**Ga2In2SbAs3 (Pm): mean nearest-neighbour distance against biaxial strain in the (001) plane**

Search for the biaxial strain in the (001) plane that brings the mean nearest-neighbour distance of Ga2In2SbAs3 (Pm) to 2.5461 Å, within 0.0010 Å, using PBEsol calculations in Quantum ESPRESSO 7.5. The available settings are 0, +1, +2 and +3 %. No runs are possible between or beyond them.

Run 1, at 0 %, gives 2.5278 Å. The result is too low, and stretching a crystal usually moves its atoms apart. Moved to +2 % accordingly, which gives 2.5419 Å.

A straight line through the last two runs reaches the target at about +2.6 %. Nearest available setting is +3 %, which gives 2.5492 Å. The target of 2.5461 Å lies between the results of the neighbouring settings +2 % and +3 %. Both fall outside tolerance, so the search stops here. +3 % is the nearer, at 2.5492 Å. A straight line between them meets the target at roughly +2.6 %.